# Finding the biaxial strain in the (110) plane that gives SiGeO4 (I-4) the volume per atom I want

To find the biaxial strain in the (110) plane at which SiGeO4 (I-4) has a volume per atom of 16.06 Å³ (within 0.03 Å³), I ran a series of PBE calculations with GPAW. The calculations can only be done at -1.5, -0.75, 0, +0.75 and +1.5 %, not at values in between.

The search begins at 0 %, which gives 15.90 Å³. At this point the result is too low. We know that stretching a crystal usually gives it more volume, so the search moves to +1.5 %, and that run gives 16.23 Å³.

Following a linear estimate based on the last two runs, the target lies near +0.73 %. The nearest available choice, +0.75 %, gives 16.06 Å³. That meets the target within the tolerance, so we can stop here.